# The minimum direct gap across crystals that contain scandium and the choice of a candidate

Which of 10 crystals that contain scandium has a minimum direct gap of 3.93 eV, to within 0.20 eV? To answer this, the minimum direct gap is calculated candidate by candidate with PBEsol, using ABINIT 10.8.3.

Already available for every candidate is the mean atomic mass, listed in the following table.

```
candidate,structure,mean atomic mass (u)
LiScO2,R-3m,21
Sc3GaO6,R3,30
ScAlO3,R3c,24
Na2ScAgF6,Fm-3m,31
YScAl2N4,R3m,30
LaScAl2O6,R32,33
ScAlGa2N4,Cmmm,33
YScInN3,Imm2,48
YSc2AlN4,P1,33
KScTi2O6,I-42m,28
```

For crystals that contain scandium, earlier results indicate that a higher mean atomic mass mostly comes with a smaller minimum direct gap, so the next candidate is picked accordingly.

For ScAlGa2N4, with which the search opens, the result is 0.52 eV.

Because the last result is too low, we move to LiScO2, whose mean atomic mass of 21 u is lower. The calculation yields 3.86 eV.

This crystal thus meets the target within the tolerance, which concludes the search after two runs.